Search over share of Sc replaced by Al for a set lattice parameter b of YSc5N6 (C2/m)

Aim: find the share of Sc replaced by Al at which YSc5N6 (C2/m) has a lattice parameter b of 3.142 Å (tolerance 0.010 Å). Method: PBE, run in VASP. The available settings are 0, 20, 60, 80 and 100 %. No runs are possible between or beyond them.

The first calculation, at 20 %, comes out at 3.190 Å.

Since the value is too high and one run cannot show the trend, a run at 0 % follows. It gives 3.244 Å.

Reversed direction after a step the wrong way. The run at 60 % gives 3.143 Å.

This is close enough to 3.142 Å, so the search ends here, after three runs.